Using MACE-MPA-0 in MACE, we go through 11 crystals that contain carbon one at a time, looking for a longitudinal speed of sound of 4.37 km/s within 0.20 km/s. Here are the candidates with their known mean atomic mass:

```
candidate    structure  mean atomic mass (u)
TiV2C2            R-3m                  34.8
CuSeCN             R3m                  42.1
TaWSiC             R3m                 101.2
Hf5C2N3           C2/m                  95.8
TaNbCN             P-6                  75.0
TaSi7C8            R3m                  29.6
Si3GeSnC5       C222_1                  33.6
HfW2Mo3C6         P3m1                  75.5
Ti3Al2Mo3C4       P3m1                  44.5
Ta2VMoC4          C2/m                  69.6
Si4Ge4PbC         Imm2                  62.2
```

Earlier results for crystals that contain carbon show that those with a higher mean atomic mass mostly have a lower longitudinal speed of sound. We use this to guide the choice.

The first candidate is Si4Ge4PbC, and its longitudinal speed of sound comes out as 4.65 km/s. Since the result is above the target, we pick Ta2VMoC4, with a higher mean atomic mass of 69.6 u. Result: 7.33 km/s. Contrary to the tendency, the result for Ta2VMoC4 moves away from the target. Other factors besides the mean atomic mass matter, and we go on. Since the result is above the target, we pick TaWSiC, with a higher mean atomic mass of 101.2 u. Result: 4.38 km/s. That matches 4.37 km/s within the tolerance, so this crystal is our answer.